# Setting the mean nearest-neighbour distance of GaCuI4 (P2/m) by adjusting the pressure

We look for the pressure that brings the mean nearest-neighbour distance of GaCuI4 (P2/m) to 2.79 Å, allowing a deviation of 0.01 Å. Each run uses PBE+D3(BJ) in GPAW. Only the settings 0, 1.5, 3, 4.5 and 6 GPa are available for the runs, so the answer has to be one of these.

At 0 GPa, the first calculation gives 2.81 Å.

The value so far is too high. Since pressure usually brings the atoms closer together, the next setting to try is 1.5 GPa, which gives 2.79 Å. No more runs are needed, since this result is within the tolerance of the target.